At which pressure the density of SnP3 (R-3m) comes to 4.19 g/cm³, within 0.03 g/cm³, is settled here by calculations with PBE in CP2K 2026.2. Within this work, runs are possible at 0, 2, 4 and 8 GPa and at no other settings.

First, 0 GPa is tried, giving 4.00 g/cm³. It is known that pressure raises the density. With the present value too low, the next run therefore uses 4 GPa, which yields 4.36 g/cm³. From a straight line through the last two points, about 2.1 GPa should reach the target. Running at the nearest setting, 2 GPa, gives 4.19 g/cm³. With this value inside the tolerance, the search is complete after three runs.

The table below lists all runs described above, in the order in which they were carried out.

```
pressure (GPa)  density (g/cm³)
0                          4.00
4                          4.36
2                          4.19
```